Finding a target band gap within crystals that contain zinc

One candidate at a time, LDA calculations in Quantum ESPRESSO give the band gap of 14 crystals that contain zinc until one reaches 4.17 eV, within 0.20 eV. These calculations used structures already relaxed with PBE. Already at hand is the mean atomic mass of every candidate:

```
candidate                 mean atomic mass (u)
ZnSnO3 (R3c)                              46.4
Zn4CuRe3 (Im-3m)                         110.5
MgZnAl4O8 (F-43m)                         23.3
Ba5Sr3Zn4S12 (Pm)                         66.5
ZnCd2Hg2Te5 (R3m)                        132.9
MgZn5O6 (Cm)                              37.3
ZnGeO2 (P-4m2)                            42.5
Zn3SiO5 (P4/nmm)                          33.8
KZnF3 (cubic perovskite)                  32.3
BaSr7Zn4S12 (Pm)                          58.2
Zn2CuAg (P4/mmm)                          75.5
Li6ZnCl8 (Fm-3m)                          26.0
Zn3Be3Se2S4 (Cm)                          42.4
ZnO (wurtzite)                            40.7
```

Earlier results for crystals that contain zinc show that a higher mean atomic mass mostly goes with a smaller band gap. This guides the choice.

The first candidate is BaSr7Zn4S12. Its band gap comes out as 2.18 eV.

Below target, so MgZnAl4O8 is chosen for its lower mean atomic mass of 23.3 u. It yields 4.25 eV.

That matches 4.17 eV within the tolerance, so this is the crystal.